Screening crystals that contain indium for a target effective hole mass

The search covers 12 crystals that contain indium, with a target effective hole mass of 0.39 mₑ and a tolerance of 0.03 mₑ. The effective hole mass of one candidate at a time is calculated with PBE in VASP. Previously calculated values of minimum direct gap are as follows.

| candidate | minimum direct gap (eV) |
|---|---|
| Sc4InN5 (I4/m) | 1.51 |
| YSc2InN4 (I-4m2) | 0.78 |
| AlGa2In3P6 (P3m1) | 0.47 |
| Y3AlInN5 (Cm) | 1.89 |
| Al2In3BP6 (Cm) | 0.62 |
| Al3GaIn2As6 (Cm) | 0.50 |
| Y4Sc2GaInN8 (Pm) | 0.84 |
| Al2Ga2InAs5 (Cm) | 0.54 |
| SrLaInO4 (I4mm) | 3.53 |
| AlGa3In2N6 (Pm) | 0.56 |
| Al2GaIn2As5 (Cm) | 0.37 |
| ScAlInN3 (P-3m1) | 1.44 |

As a guide, earlier data on crystals that contain indium show that the effective hole mass is mostly larger for those whose minimum direct gap is larger.

The calculation for Sc4InN5, chosen first, gives an effective hole mass of 0.43 mₑ. This is above the target, so the next candidate has a smaller minimum direct gap: ScAlInN3, with a minimum direct gap of 1.44 eV. It gives 0.67 mₑ. Contrary to expectation, ScAlInN3 gave a result further from the target, so the minimum direct gap is not the sole determinant. The search proceeds. With the result too high, the search turns to a smaller minimum direct gap. AlGa3In2N6, with 0.56 eV, gives 0.28 mₑ. A straight line through the last two results puts the target at a minimum direct gap of about 0.81 eV. Of the remaining candidates, Y4Sc2GaInN8 comes nearest (0.84 eV) and gives 0.58 mₑ. A linear estimate based on the last two results points to a minimum direct gap of about 0.66 eV, and Al2In3BP6, the nearest remaining candidate at 0.62 eV, yields 0.29 mₑ. Linear estimation from the last two results places the target near a minimum direct gap of 0.70 eV. The closest remaining candidate is YSc2InN4, at 0.78 eV, which gives 0.40 mₑ. The result agrees with the target of 0.39 mₑ within the tolerance. The search ends with this crystal.